Searching crystals of space group Cm that contain sulfur for a target effective electron mass

We want to find, among 12 crystals of space group Cm that contain sulfur, one with an effective electron mass of 0.740 mₑ give or take 0.020 mₑ. Each candidate is calculated in turn using VASP with r2SCAN+rVV10. Structure relaxation was done in an earlier step, using r2SCAN+D3(BJ).

Here is the minimum direct gap for each candidate, as found in earlier calculations.

| candidate | minimum direct gap (eV) |
|---|---|
| Sn3Se5S | 1.06 |
| SnSeS | 1.07 |
| Hf2Sn2Se5S3 | 1.44 |
| Pt2Sn2SeS7 | 1.59 |
| Mo4Se7S | 1.47 |
| WMoSe2S2 | 1.60 |
| In4Se3S | 0.90 |
| In8Se5S3 | 1.00 |
| WMo3S8 | 1.64 |
| In6Te2Se3S | 0.80 |
| Ga6Te2Se3S | 1.17 |
| Mo3TeSeS4 | 1.50 |

Previous results for crystals of space group Cm that contain sulfur show effective electron mass mostly increasing with minimum direct gap, so the candidates are chosen with that in mind.

For Ga6Te2Se3S, the first candidate, we get 0.202 mₑ.

Too low, so we pick a candidate with a larger minimum direct gap. WMo3S8 has 1.64 eV and gives 0.728 mₑ.

The result lies within the tolerance, which makes this crystal the answer.